Target: a formation energy of -0.8730 eV/atom within 0.0200 eV/atom, among 11 crystals that contain selenium. Each candidate is calculated in turn with PBE in the unnamed plane-wave code.

The candidates with their known mean atomic mass:

```
candidate            mean atomic mass (u)
Sn4TeSe2S5 (Cm)                        77
GeSe2O6 (P2_1/c)                       36
KGdIr2Se6 (P4/mmm)                    105
Sc2Ge3Te3Se3 (C2/m)                    84
MgZn3Se2S2 (P3m1)                      55
SrGeSe3 (R32)                          79
ZnAlInSe4 (I-4)                        75
Zn5TeSe4 (I-4m2)                       77
Bi2Sb2Te5Se (Cm)                      138
ZnCd3Te2Se2 (Fmm2)                    102
Mn2Hg2SeS3 (R3m)                       86
```

For crystals that contain selenium, earlier results link a higher mean atomic mass mostly to a higher formation energy. The choice of candidates follows this.

The first candidate, GeSe2O6, gives -0.9907 eV/atom. Below the target, so a higher mean atomic mass is tried next. MgZn3Se2S2, at 55 u, gives -0.8740 eV/atom. Close enough to -0.8730 eV/atom, so this is the crystal sought.